The goal is to find the biaxial strain in the (001) plane at which the density of Zr2TiPtSi4 (Pm) comes to 6.68 g/cm³, give or take 0.01 g/cm³. The tool for this is r2SCAN, run in VASP 6.6.1. The calculations could be run only at -3, -2, -1 and 0 %.

The first run, at −3 %, gives 6.79 g/cm³. The value stands too high at this point. Because stretching a crystal usually lowers its density, the right move is clear. The search goes to −2 %. There it finds 6.75 g/cm³. Following a straight line through the last two points leads to about −0.2 %. The nearest setting on offer is 0 %, and it yields 6.64 g/cm³. By a linear estimate, the target lies near −0.7 %. The next run uses the closest setting, −1 %. It returns 6.70 g/cm³. The two neighbouring settings −1 % and 0 % enclose the target of 6.68 g/cm³. Yet neither result lands within the tolerance. There is no setting in between to try. The best available is −1 %, at 6.70 g/cm³. A linear estimate places the target near −0.7 %.